**Looking among crystals that contain boron for one with the wanted minimum direct gap**

Using GLLB-SC in GPAW 26.7.0, the minimum direct gap of 9 crystals that contain boron is calculated one at a time until one comes to 3.6 eV, within 0.4 eV. The relaxation of the structures was done separately, with PBEsol, before these calculations. Below, each candidate is listed with its mean atomic mass, which was known beforehand.

| candidate | mean atomic mass (u) |
|---|---|
| InBO3 (R-3c) | 34.7 |
| LiGeBO4 (I-4) | 22.1 |
| RbBe2BO3F2 (R32) | 22.3 |
| B3BiSbAs (P3m1) | 73.0 |
| LiSiBO4 (I-4) | 15.7 |
| B2PN (R3m) | 16.7 |
| AlBP2 (P3m1) | 24.9 |
| BN (zinc blende) | 12.4 |
| GaBN2 (R3m) | 27.1 |

Among crystals that contain boron, a higher mean atomic mass has mostly gone with a smaller minimum direct gap in earlier results. That helped decide which candidate to try.

First came RbBe2BO3F2. Its minimum direct gap came out at 11.0 eV. The value is too high, so the next choice was InBO3, whose mean atomic mass is higher at 34.7 u. It came out at 5.7 eV. That is too high, so the next candidate has a higher mean atomic mass: B3BiSbAs, with 73.0 u. It gave 0.6 eV. To answer your question: we did not find a match. The rule guiding the search, together with what we have computed, puts the mean atomic mass of the wanted crystal somewhere from 34.7 u to 73.0 u. None of the candidates we have not yet tried lies in that window. The nearest result was that of InBO3, with 5.7 eV.